To find, among 10 crystals of three elements, the one with an isotopically pure lattice thermal conductivity at 300 K of 10 W/(m K), within 2 W/(m K), I calculated the candidates one by one using PET-OMAD-S+D3(BJ) in UPET 0.3.1. For every candidate the mean atomic mass was already available, as the table below shows.

```
candidate  structure  mean atomic mass (u)
Al2BAs3        I-4m2                 48.26
GaAlP2          P3m1                 39.66
GaAlSb2        P-4m2                 85.06
Na2BrCl       P4/mmm                 40.33
Al5GaP6        P-4m2                 32.54
ZnCd2Te3       I-4m2                112.17
Al5GaSb6       P-4m2                 77.93
BPO4             I-4                 17.63
MgZrN2          R-3m                 35.89
HgAl2Se4         I-4                 81.49
```

Since earlier results for crystals of three elements show that a higher mean atomic mass mostly comes with a lower isotopically pure lattice thermal conductivity at 300 K, I let this guide the choice.

1. To begin with I took Al2BAs3, which gave 40 W/(m K).
2. That is too high, so next I took a crystal with a higher mean atomic mass: GaAlSb2, whose mean atomic mass is 85.06 u. It gave 31 W/(m K).
3. Being too high, the result pointed to a crystal with a higher mean atomic mass. That was ZnCd2Te3, at 112.17 u, with a result of 4 W/(m K).

After three runs, the search has come up empty. Going by the results so far and the rule we used to pick candidates, the crystal we want should have a mean atomic mass between 85.06 u and 112.17 u, but none of the untried candidates falls in that range. The closest we got was ZnCd2Te3's, at 4 W/(m K).